For TiCrCN (Cm), the biaxial strain in the (001) plane is sought that yields a maximum atomic spin moment of 1.875 μB, with a tolerance of 0.010 μB. Answers are obtained from PBEsol calculations carried out with CP2K. Calculations could be carried out only at -2.4, -1.2, 0, +1.2 and +2.4 %.

The first run, at -2.4 %, gives 1.793 μB.

A result that is too low at the outermost setting leaves only one direction open. The subsequent run therefore used 0 %, for which the value was 1.948 μB.

A linear estimate from the last two runs gives about -1.1 %. The nearest setting that can be used is -1.2 %, yielding 1.874 μB.

The value thus meets the target of 1.875 μB within the stated tolerance, and the search ends here after three runs.